I searched 11 crystals of space group R-3m that contain sulfur for a minimum direct gap of 1.53 eV within 0.09 eV. The minimum direct gap of each candidate was computed individually with rev-vdW-DF2 in VASP 6.6.1. Earlier calculations give the volume per atom for every candidate, as shown below.

```
candidate    volume per atom (Å³)
PdPt3S8                      19.8
BS                           13.6
AlS                          21.9
P2Te2S                       23.2
Sb2S3                        24.3
InS                          26.7
GaS                          21.8
NaBiS2                       23.8
ZrS2                         23.0
Pb4Sb2Te2S5                  27.8
SnS2                         23.0
```

Earlier results show a tendency among crystals of space group R-3m that contain sulfur: a larger volume per atom mostly goes with a smaller minimum direct gap. This served as a guide for the choice.

A first calculation for AlS gave 2.50 eV.

To bring the value down, I chose InS, whose volume per atom is larger at 26.7 Å³. Its result was 0.59 eV.

From the last two results, a linear estimate pointed to a volume per atom of about 24.3 Å³. Among the remaining candidates, Sb2S3 was closest, with 24.3 Å³, and its result was 0.25 eV.

The result for Sb2S3 moved away from the target, against the rule of thumb, so the volume per atom is not all that counts. With the result too low, a smaller volume per atom was called for, and ZrS2 (23.0 Å³) came next, giving 1.49 eV.

Its value matches the target of 1.53 eV within the tolerance, so this is the crystal I was looking for.